**A wanted ionisation energy among films that contain selenium**

We look for an ionisation energy of 4.411 eV, within 0.070 eV, among 15 films that contain selenium. Each candidate is calculated in turn with PW91 in GPAW. All structures used here come from an earlier relaxation with PBEsol. Earlier calculations give the following values of band gap for the candidates.

<table>
<tr><th>candidate</th><th>crystal structure</th><th>film</th><th>band gap (eV)</th></tr>
<tr><td>ZnCdSe2(11-20)</td><td>P3m1</td><td>8.3 Å</td><td>1.790</td></tr>
<tr><td>PbSe(001)</td><td>rock salt</td><td>18.3 Å</td><td>0.702</td></tr>
<tr><td>Be3Te2Se(110)</td><td>–</td><td>12 Å, Se at the surface</td><td>1.675</td></tr>
<tr><td>Sc2GeTe3Se(100)</td><td>Imm2</td><td>11.4 Å</td><td>0.526</td></tr>
<tr><td>Zn6Te5Se(100)</td><td>C2</td><td>6.4 Å</td><td>1.707</td></tr>
<tr><td>Bi2SeO2(101)</td><td>I4/mmm</td><td>11.1 Å</td><td>1.345</td></tr>
<tr><td>Ti2SeO3(001)</td><td>–</td><td>9 Å, Se at the surface</td><td>1.656</td></tr>
<tr><td>ZnCdHgSe3(11-20)</td><td>P3m1</td><td>4.2 Å</td><td>1.725</td></tr>
<tr><td>Te3Se2O10(001)</td><td>–</td><td>9 Å, Se at the surface</td><td>2.379</td></tr>
<tr><td>Zn2SeS(11-20)</td><td>R3m</td><td>5.8 Å</td><td>2.196</td></tr>
<tr><td>SnPb2TeSe2(010)</td><td>Immm</td><td>13.1 Å</td><td>0.437</td></tr>
<tr><td>ZnHgSeS(11-20)</td><td>R3m</td><td>4.1 Å</td><td>1.901</td></tr>
<tr><td>Hf3Se2O4(101)</td><td>–</td><td>9 Å, Se at the surface</td><td>1.395</td></tr>
<tr><td>Zn2TeSe(11-20)</td><td>P3m1</td><td>6.2 Å</td><td>2.221</td></tr>
<tr><td>Pb2SeS(110)</td><td>P4/mmm</td><td>9.0 Å</td><td>0.611</td></tr>
</table>

To choose among the candidates, we use what earlier results show for films that contain selenium: a larger band gap mostly comes with a higher ionisation energy.

The search begins with Pb2SeS(110), whose ionisation energy is 4.327 eV. Below the target. Next is PbSe(001), with a band gap of 0.702 eV, which is larger. The calculation gives 4.427 eV. The result is within the tolerance. This is the crystal we were searching for.